Finding the biaxial strain in its plane that gives MoSeS (single layer) a chosen film height

At which biaxial strain in its plane does MoSeS (single layer) reach a film height of 3.368 Å, within 0.005 Å? We answer this with r2SCAN calculations in GPAW. The available settings are -2, -1, 0, +1 and +2 %, and runs are limited to these.

First, at 0 %: 3.341 Å. Too low so far. To find the right direction, a second run at −1 % is made, giving 3.367 Å. Since this falls within the tolerance, no further run is needed.